Calculations with PBEsol, carried out in Quantum ESPRESSO for one candidate after another, are used to find which of 14 films with (11-20) faces has an ionisation energy of 5.256 eV within 0.090 eV. For every candidate the band gap is already known from earlier calculations. The table below collects these values.

| candidate | crystal structure | film | band gap (eV) |
|---|---|---|---|
| Zn4HgTe5(11-20) | R3m | 6.5 Å | 1.43 |
| K2PtC2(11-20) | – | 10 Å, K at the surface | 0.60 |
| Be3HgSe2S2(11-20) | R3m | 9.1 Å | 1.36 |
| MgCdSe2(11-20) | R3m | 6.4 Å | 1.98 |
| In2SbP(11-20) | P3m1 | 4.4 Å | 1.58 |
| ScZn2Te3H(11-20) | P-6m2 | 9.7 Å | 0.49 |
| LaYO3(11-20) | P3m1 | 5.7 Å | 2.53 |
| Li2TaNbO6(11-20) | R-3 | 5.2 Å | 3.37 |
| AlInBiP(11-20) | R3m | 8.6 Å | 0.80 |
| ZrSiC2(11-20) | P6_3mc | 6.6 Å | 0.69 |
| Ga2In2SbAs3(11-20) | R3m | 10.6 Å | 0.64 |
| In4AsP2N(11-20) | R3m | 10.1 Å | 0.48 |
| Zn3Cd2Te2S3(11-20) | R3m | 4.1 Å | 2.49 |
| SiGe2Sn3(11-20) | P3m1 | 6.4 Å, H-capped | 1.03 |

Previous results for films with (11-20) faces indicate that a larger band gap mostly comes with a higher ionisation energy. Candidates are chosen with this in mind. A first calculation, for Zn3Cd2Te2S3(11-20), yields an ionisation energy of 5.801 eV. Being too high, the value points to a smaller band gap. Accordingly, MgCdSe2(11-20) (1.98 eV) is calculated next, giving 5.830 eV. With MgCdSe2(11-20), the result departs from the target rather than approaching it. This shows that the band gap is not all that matters, and the search continues. With the last value too high, In2SbP(11-20) is taken next, as its band gap (1.58 eV) is smaller. The calculation yields 5.259 eV. Here the target of 5.256 eV is met, and the crystal in question has been found after three runs.